Among 11 crystals of space group P-6m2, one with a density of 21.531 g/cm³, within 0.500 g/cm³, is sought. Each candidate gets its own r2SCAN calculation in VASP.

The mean atomic mass is already known for every candidate and is listed below.

```
candidate    mean atomic mass (u)
MgGa2C2                     37.55
Y4Sb2S3                     77.26
LiRu6P4                     67.02
Ru9Mo                      100.56
La2Zn6SiPb3                109.98
TaPt4Ge                    172.32
LaNi4Au                     95.11
TaNb4C5                     61.26
Sr2ICl3                     68.08
Al3Ag                       47.20
OsRe7                      186.71
```

In crystals of space group P-6m2, mean atomic mass is a useful guide, since earlier results mostly pair a higher mean atomic mass with a higher density. Starting with TaPt4Ge: 17.962 g/cm³. That is below the target, so the next candidate should have a higher mean atomic mass: OsRe7, whose mean atomic mass is 186.71 u. It gives 21.222 g/cm³. That matches the target of 21.531 g/cm³ within the tolerance. Search done after two runs.